Using MACE-MPA-0 in MACE, I look for the strain along [001] under uniaxial stress at which ZrO2 (Pca2_1) reaches a density of 5.771 g/cm³, within 0.005 g/cm³. Runs are available at -1.6, -0.8, 0, +0.8 and +1.6 % and at no other settings.

The first run, at +0.8 %, gives 5.747 g/cm³. The value so far is too low. Since stretching a crystal usually lowers its density, I moved to 0 %, which gives 5.771 g/cm³. The value is close enough to 5.771 g/cm³, so I end the search after two runs.